Target: a volume per atom of 23.7 Å³ for BaS3 (P-42_1m), within 0.1 Å³, reached by adjusting the biaxial strain in the (110) plane. Method: PBEsol, in VASP. The possible settings for a run are limited to -3, -2, -1 and 0 %, so the answer has to be found among these values.

At -3 %, the starting point, the calculation gives 22.5 Å³. The present result is too low, and stretching a crystal usually gives it more volume. This points to -2 % as the next setting. There the value comes out at 22.9 Å³.

A linear estimate from the last two points puts the target near 0.0 %, so the run is made at 0 %, the closest setting available, and gives 23.6 Å³. The deviation from the target is now within the tolerance. The search therefore ends after three runs.